At what biaxial strain in the (010) plane does the volume per atom of Pb5Te4Se (I4/mmm) reach 36.4 Å³, within 0.2 Å³? We answer this with PBE calculations in VASP. Only 0, +1.5, +3 and +4.5 % can be used as settings for the runs.

The first run, at 0 %, gives 34.4 Å³. Stretching a crystal usually gives it more volume, as is well established. With the value too low, the search moves to +1.5 % and obtains 35.4 Å³. The last two points, joined by a straight line, meet the target at about +3.0 %. We used +3 %, the nearest setting, which gives 36.4 Å³. That is within the tolerance of the target, so the search stops here.